At which strain along [111] under uniaxial stress does the mean nearest-neighbour distance of LuBi (rock salt) come to 3.0628 Å, within 0.0004 Å? Calculations with PBEsol in GPAW 26.7.0 answer this. Runs are available only at the following settings: -0.8, 0, +0.8 and +1.6 %.

A first run at 0 % yields 3.0654 Å. So far the result is too high. It is known that stretching a crystal usually moves its atoms apart, which points the search toward -0.8 %. That run gives 3.0627 Å. That is within the tolerance of the target, so the search ends after two runs in total. To hit 3.0628 Å exactly, interpolation between the runs gives a setting of about -0.770 %.